We ask at which biaxial strain in the (001) plane the strain normal to the plane of AlGaBiAs (I2_12_12_1) reaches -1.02 %, within 0.20 %, and answer with PBEsol calculations in VASP. Runs are available at -2, -1, +1 and +2 % and at no other setting, so the answer must be one of these.

Our first setting is -2 %. It gives 2.03 %. The value so far is too high. Since a crystal that is stretched in a plane usually gets thinner across it, we move to +1 %, which gives -1.03 %. We are now within the tolerance, so no further run is needed. The search takes two runs in total.